Target minimum direct gap in crystals of space group C2/m

Goal: find, among 13 crystals of space group C2/m, a crystal whose minimum direct gap is within 0.10 eV of 1.75 eV. The minimum direct gap of each candidate is calculated separately with PBEsol in VASP 6.6.1.

The candidates and their formation energies, as obtained in earlier calculations, are as follows.

| candidate | formation energy (eV/atom) |
|---|---|
| TiSi3O8 | −2.8475 |
| LaLuO3 | −3.5060 |
| MgV2O6 | −2.5267 |
| Li5TaO5 | −2.4125 |
| HfGe3O8 | −2.1934 |
| InAu7O4 | 0.0004 |
| LaY5Ta2O14 | −3.5194 |
| Mg4ZnO5 | −2.5400 |
| Ga4GeO8 | −1.9282 |
| RbCu3S2 | −0.4999 |
| Sc2Se3 | −1.6586 |
| CdBiS2Br | −0.6327 |
| BaZr2O5 | −3.3713 |

Within crystals of space group C2/m, earlier results link a higher formation energy to a smaller minimum direct gap in most cases. Candidates are chosen with this in mind. First, InAu7O4 is calculated. Its minimum direct gap is 0.65 eV. Since the value is below the target, the next candidate has a lower formation energy: CdBiS2Br at −0.6327 eV/atom, giving 1.73 eV. This crystal meets the target of 1.75 eV, and the search stops here.